The band gap of crystals that contain gallium and the choice of a suitable crystal

From 11 crystals that contain gallium, a crystal is to be identified whose band gap is 0.88 eV, within 0.07 eV. The band gap is obtained one candidate at a time from PBE+D3 calculations in CP2K 2026.2.

Earlier calculations give the following values of formation energy for the candidates.

```
candidate           formation energy (eV/atom)
AlGaH6 (Imma)                             0.13
GaInAs2 (P3m1)                           −0.27
GaBSbP3 (P3m1)                            0.09
AlGaIn2Sb4 (P-4m2)                       −0.13
AlGaInP3 (P3m1)                          −0.43
AlGa2InO6 (Cm)                           −1.97
GaIn2P3 (P3m1)                           −0.32
GaIn3Sb4 (P-43m)                         −0.13
GaAgTe2 (I-42d)                          −0.27
Ga3In3Sb5As (Cm)                         −0.16
LuAlGaInO6 (Cm)                          −2.41
```

The choice is guided by earlier results for crystals that contain gallium: where the formation energy is higher, the band gap mostly takes a smaller value.

Starting with GaIn2P3, the calculated band gap is 0.44 eV. As the value falls short of the target, the next candidate should have a lower formation energy. This is AlGa2InO6, at −1.97 eV/atom, which gives 1.69 eV. The result lies above the target. The next choice is therefore AlGaInP3, whose formation energy of −0.43 eV/atom is higher. Its result is 0.84 eV. This lies within the tolerance, and the crystal is accordingly the one sought.